The study seeks the biaxial strain in the (001) plane at which GaAlSb2 (P-4m2) has a volume per atom of 29.01 Å³, within 0.06 Å³. We run r2SCAN in GPAW 26.7.0 to find it. Runs are available at -1.2, 0, +1.2 and +2.4 % and at no other setting.

At -1.2 %, the first calculation yields 28.66 Å³. With the value too low, the study turns to the side that the physics favours, because stretching a crystal usually gives it more volume. It runs +1.2 % and obtains 29.42 Å³. Drawing a straight line through the last two results places the target near -0.1 %. We take 0 %, the nearest setting we can use, and obtain 29.05 Å³. That meets the target of 29.01 Å³ within the tolerance, and the search stops after three runs.